For TaSnS4 (single layer), which strain along the line at right angles to a shortest lattice vector under uniaxial stress gives a work function of 5.646 eV within 0.006 eV? Calculations with LDA in SIESTA answer this. Runs are possible at -1.5, -0.75, 0, +0.75 and +1.5 % only.

The first run is at 0 %. It gives 5.620 eV. Too low, and one point cannot show the trend. Second run at +1.5 %: 5.678 eV.

A straight line through the last two runs reaches the target at about +0.67 %. The nearest available setting is +0.75 %. It gives 5.650 eV. This is within the tolerance. The search ends after three runs.